We ask at which biaxial strain in the (001) plane the volume per atom of HfTiN2 (C2/m) reaches 11.088 Å³, within 0.020 Å³. PBE calculations in CP2K answer this. Calculations are available only at 0, +0.8, +1.6 and +2.4 %.

The search begins at 0 %, with a result of 10.722 Å³. The current result is too low. It is known that stretching a crystal usually gives it more volume. The search therefore moves to +0.8 %, which gives 10.840 Å³.

A straight line through the last two runs reaches the target at about +2.48 %. The nearest available setting is +2.4 %. It gives 11.080 Å³. It matches the target of 11.088 Å³ within the tolerance. No further runs are needed.